Setting the in-plane stress of AlCuTe2 (I-42d) by adjusting the biaxial strain in the (100) plane

The aim is to find the biaxial strain in the (100) plane giving AlCuTe2 (I-42d) an in-plane stress of 2.0 GPa, accurate to 0.2 GPa. Each run is an HSE06 calculation in the unnamed plane-wave code. The set of possible runs is fixed: -3, -1.5, +1.5 and +3 %.

We start at −1.5 %, which gives −1.1 GPa. The value so far is too low. Since more stretching needs more tensile stress, the next run moves to +1.5 %, which gives 1.0 GPa.

The linear estimate based on the last two results is about +2.9 %, so the next run is at +3 %, the nearest available setting. It gives 2.0 GPa. This meets the target of 2.0 GPa within the tolerance, so no further runs are needed.

Summary of runs, earliest first:

```
strain (%)  in-plane stress (GPa)
−1.5                         −1.1
1.5                           1.0
3                             2.0
```